Among 12 crystals that contain antimony, one with a volume per atom of 30.55 Å³ within 0.70 Å³ is sought. The calculations use SevenNet-l3i5 in SevenNet, one candidate at a time. The table gives the known mean atomic mass of every candidate.

| candidate | mean atomic mass (u) |
|---|---|
| PbSbO3 (Fm-3m) | 75.39 |
| In3SbAsP (Cm) | 95.35 |
| VFeSb (half-Heusler) | 76.18 |
| Na3Ta2SbO9 (P-3m1) | 46.44 |
| Ga3SbAs2 (P3m1) | 80.13 |
| Li4YSbO6 (C2) | 27.87 |
| Mn3FeSb4 (P2/m) | 88.46 |
| AlSb (I-4m2) | 74.37 |
| In3SbAsP (Pmm2) | 95.35 |
| Zn2SbAsO7 (C2/m) | 39.95 |
| RbRu2SbO6 (P4/mmm) | 50.54 |
| Li4CuAgSb2 (R3m) | 55.34 |

Guiding the choice is a rule from earlier results for crystals that contain antimony: a higher mean atomic mass mostly comes with a larger volume per atom.

Starting with Mn3FeSb4, the calculation gives 19.35 Å³.

Since the result is too low, In3SbAsP (Cm) is chosen next for its higher mean atomic mass of 95.35 u, and it gives 30.64 Å³.

Being within the tolerance, this crystal concludes the search.